### Finding the pressure that gives TaInSe4 (P-6m2) a target lattice parameter a

At what pressure does TaInSe4 (P-6m2) reach a lattice parameter a of 3.525 Å, within 0.001 Å? I worked it out with PBE+D3(BJ) calculations in GPAW 26.7.0. My runs are limited to 0, 0.5, 1 and 2 GPa, with nothing in between.

First I tried 0 GPa. That gives 3.530 Å. So far the value is too high. We know that pressure usually shortens the lattice parameters, so the next setting I tried was 1 GPa. It gave 3.521 Å. Fitting a straight line to the last two points puts the target near 0.56 GPa, so I ran the closest available setting, 0.5 GPa, and got 3.525 Å. This is close enough to 3.525 Å, so no further runs were needed.